The aim here is to find the pressure that gives Hf3TiO8 (Pmmm) a density of 9.57 g/cm³, within 0.01 g/cm³. All runs use PBEsol, in Quantum ESPRESSO. Values can be obtained at 0, 1.5, 3 and 4.5 GPa, but not in between.

The first run, at 4.5 GPa, gives 9.72 g/cm³.
The result so far is too high. Since pressure raises the density, the next setting is 1.5 GPa. It gives 9.62 g/cm³.
By a linear estimate from the last two runs, the target lies at about 0.0 GPa. The next run is at 0 GPa, the closest setting. It gives 9.57 g/cm³.
That is within the tolerance, so no further run is needed.